Screening crystals of three elements for a prescribed longitudinal speed of sound

The aim is to find, among 16 crystals of three elements, a crystal whose longitudinal speed of sound equals 7.1 km/s to within 0.2 km/s. Candidates are evaluated successively by PBEsol calculations with VASP.

The table below lists the previously known mean atomic mass of each candidate.

\begin{tabular}{lrr}
\hline
candidate & structure & mean atomic mass (u) \\
\hline
RbBiSe2 & R-3m & 113.1 \\
AlB3As4 & P-43m & 44.9 \\
Mg7ZnSe8 & Cmmm & 54.2 \\
NaCoF4 & Cmmm & 26.3 \\
KLiTe & P4/nmm & 57.9 \\
Ge3Te2Se & I4/mmm & 92.0 \\
Ti3Ru2W & P4/mmm & 88.3 \\
Hg4Se3S & P-43m & 133.9 \\
Ga2InSb3 & I-4m2 & 103.3 \\
Na2AgN & P4/mmm & 42.0 \\
TbNiSb & half-Heusler & 113.1 \\
In4As3P & P-43m & 89.4 \\
LaAlHg2 & Heusler & 141.8 \\
Al4GaP5 & Imm2 & 33.3 \\
KNaSe & P4/nmm & 47.0 \\
CaMg3H8 & Immm & 10.1 \\
\hline
\end{tabular}

For crystals of three elements, prior data suggest that the mean atomic mass and the longitudinal speed of sound move in opposite directions: a higher mean atomic mass mostly coincides with a lower longitudinal speed of sound. This relation is used to guide the search. For the first candidate, KNaSe, the calculation yields 3.8 km/s. This result is too low, so a crystal with a lower mean atomic mass is chosen next: NaCoF4, with a mean atomic mass of 26.3 u. It gives 4.8 km/s. The value lies below the target. The next candidate, CaMg3H8, has a lower mean atomic mass of 10.1 u and gives 7.1 km/s. This identifies the crystal sought, and no further candidates need to be examined.